### Determination of the biaxial strain in the (0001) plane at which TiMo3N4 (P-6m2) attains a specified density

The aim is a density of 7.975 g/cm³ (tolerance 0.010 g/cm³) for TiMo3N4 (P-6m2), to be reached by adjusting the biaxial strain in the (0001) plane. All runs are carried out with UPET at the PET-OMat-S level. No settings other than -0.75, 0, +0.75 and +1.5 % are available for runs.

A first calculation is made at −0.75 %, with the result 8.233 g/cm³. So far the value is too high. It is known that stretching a crystal usually lowers its density, and the search is therefore moved to +0.75 %, where 8.054 g/cm³ results. A linear estimate from the last two results places the target near +1.41 %. The closest setting available is +1.5 %, which yields 7.969 g/cm³. Agreement with the target within the tolerance is reached, and the search is closed, three runs having been made.